## A worked search: matching a target maximum zone-centre phonon frequency without LO shift among crystals that contain phosphorus

We want to find, among 9 crystals that contain phosphorus, a crystal with a maximum zone-centre phonon frequency without LO shift of 511 cm⁻¹, allowing 10 cm⁻¹ either way. The maximum zone-centre phonon frequency without LO shift is calculated for one candidate after another with PET-OMat-S in UPET.

The table below lists the volume per atom of each candidate, taken from earlier calculations.

\begin{tabular}{lr}
\hline
candidate & volume per atom (Å³) \\
\hline
LiPSe2 (P4/mmm) & 18.18 \\
PdPtP (P-62m) & 14.97 \\
GaIn2P3 (P3m1) & 24.58 \\
B6P (R-3m) & 8.76 \\
GaInBP3 (P3m1) & 19.36 \\
GaIn4As3P2 (R3m) & 27.23 \\
Al2Ga4Sb3P3 (Pm) & 25.27 \\
Rh2P (Pnma) & 13.50 \\
Fe3NiP2 (Pmn2\_1) & 11.04 \\
\hline
\end{tabular}

When we look at earlier results for crystals that contain phosphorus, a larger volume per atom tends to go with a lower maximum zone-centre phonon frequency without LO shift. That gives us a sensible way to choose.

Starting with GaIn4As3P2, we get a maximum zone-centre phonon frequency without LO shift of 310 cm⁻¹. The result is below the target. Following the rule of thumb, we move to a smaller volume per atom and choose GaInBP3 (19.36 Å³), which gives 711 cm⁻¹. From a linear estimate through the last two points, the target lay near a volume per atom of 23.29 Å³. The nearest candidate left was GaIn2P3, with 24.58 Å³. Its result was 345 cm⁻¹. The search is now finished, and it has not found the crystal we were after. From the rule behind the search and the values computed so far, the volume per atom should fall between 19.36 Å³ and 24.58 Å³. Checking the remaining candidates shows that none of them is in this range. The nearest result came from GaIn2P3, at 345 cm⁻¹.